In this part I wanted to find out at which biaxial strain in the (0001) plane the volume per atom of Al7Sb2As2P3 (R3m) reaches 21.534 Å³, within 0.070 Å³. To answer this I ran calculations with GFN1-xTB in tblite. My calculations are limited to the settings -4.5, -3, -1.5 and 0 %.

I started at -1.5 % and got 21.985 Å³.

Because stretching a crystal usually gives it more volume, and my value was too high, I tried -3 % next and obtained 21.534 Å³. Because this result is within the tolerance of the target, I did not need any further runs.